### Finding a target change in volume per atom among manganese-doped crystals

Candidates: 14 manganese-doped crystals. Target: a change in volume per atom of -0.78 %, within 0.10 %. Method CHGNet 0.3.0, code the chgnet package, one candidate per run. The distance to the site's neighbours of each candidate is known from previous calculations:

| candidate | crystal structure | defect | mean distance to neighbours (Å) |
|---|---|---|---|
| Al2CoO4 | spinel | Mn-doped, cell of 28 atoms | 2.0270 |
| ScFeBi2O6 | R3 | Mn-doped, cell of 40 atoms | 2.0903 |
| LiSiNO | Pca2_1 | Mn-doped, cell of 32 atoms | 2.0957 |
| NiRuMo6 | Pm-3 | Mn-doped, cell of 32 atoms | 2.7552 |
| CuRhO2 | R-3m | Mn-doped, cell of 28 atoms | 2.1115 |
| Al6NiRu | P-6m2 | Mn-doped, cell of 32 atoms | 2.5969 |
| MgZn3O4 | Cm | Mn-doped, −2.4% biaxial strain in the (11-20) plane, cell of 32 atoms | 2.0500 |
| RuS2 | Pnnm | Mn-doped, cell of 24 atoms | 2.3116 |
| Si3N4 | P6_3/m | Mn-doped, cell of 42 atoms | 1.8350 |
| Li3In | Fm-3m | Mn-doped, cell of 32 atoms | 2.8878 |
| CuAgHgSnS4 | I-4 | Mn-doped, cell of 64 atoms | 2.4291 |
| Fe3O4 | Fd-3m | Mn-doped, cell of 28 atoms | 2.0674 |
| Hf2TiC3 | P-3m1 | Mn-doped, cell of 24 atoms | 2.1470 |
| MgZn4O5 | R3m | Mn-doped, cell of 30 atoms | 2.0763 |

For manganese-doped crystals, previous results link a larger distance to the site's neighbours to a smaller change in volume per atom in most cases, which informs the next choice.

The first candidate is Mn-doped MgZn3O4, with a calculated change in volume per atom of 0.63 %. Since the value is above the target, a candidate with a larger distance to the site's neighbours follows: Mn-doped RuS2, at 2.3116 Å. Result: -0.81 %. This crystal meets the criterion, so no further candidates are checked.